**Screening crystals that contain scandium for a specified mean nearest-neighbour distance**

For 14 crystals that contain scandium, the aim was to find one with a mean nearest-neighbour distance of 2.2476 Å, within 0.0300 Å. The mean nearest-neighbour distance was obtained one candidate at a time, with PBE in the unnamed code.

The following table lists the mean atomic mass of each candidate, as already known:

```json
[
  {"candidate": "Sc2Al3GaN6", "structure": "C2/m", "mean atomic mass (u)": 27.1},
  {"candidate": "NaSc3HgSbAs3", "structure": "R3m", "mean atomic mass (u)": 78.3},
  {"candidate": "YScGaN3", "structure": "C2/c", "mean atomic mass (u)": 40.9},
  {"candidate": "ScBN2", "structure": "R-3m", "mean atomic mass (u)": 20.9},
  {"candidate": "LaScAl2O6", "structure": "P-3m1", "mean atomic mass (u)": 33.4},
  {"candidate": "LuScAl2O6", "structure": "P2_1/c", "mean atomic mass (u)": 37.0},
  {"candidate": "ScGaIn2O6", "structure": "P-6m2", "mean atomic mass (u)": 44.0},
  {"candidate": "La2Y2Sc2O9", "structure": "P3m1", "mean atomic mass (u)": 46.0},
  {"candidate": "ScTaFe3Pt3", "structure": "P-4m2", "mean atomic mass (u)": 122.3},
  {"candidate": "Sc3GaO6", "structure": "R-3", "mean atomic mass (u)": 30.1},
  {"candidate": "ScInO3", "structure": "R32", "mean atomic mass (u)": 41.6},
  {"candidate": "CuScO2", "structure": "P4/mmm", "mean atomic mass (u)": 35.1},
  {"candidate": "Sc6Al3GaN10", "structure": "Amm2", "mean atomic mass (u)": 28.0},
  {"candidate": "Sc2Si2O7", "structure": "C2/m", "mean atomic mass (u)": 23.5}
]
```

For crystals that contain scandium, a higher mean atomic mass has been found in earlier results to go mostly with a larger mean nearest-neighbour distance. The choice was guided by this.

1. A value of 1.7225 Å was obtained for Sc2Si2O7, the first candidate.
2. Too low a result was obtained, and the next candidate, NaSc3HgSbAs3, was picked for its higher mean atomic mass of 78.3 u. Its result is 2.7300 Å.
3. The last two results, joined by a straight line, reach the target at a mean atomic mass of about 52.1 u. The candidate nearest to this, La2Y2Sc2O9 (46.0 u), gave 2.2465 Å.

This crystal is therefore the one that was looked for, and the search was ended there.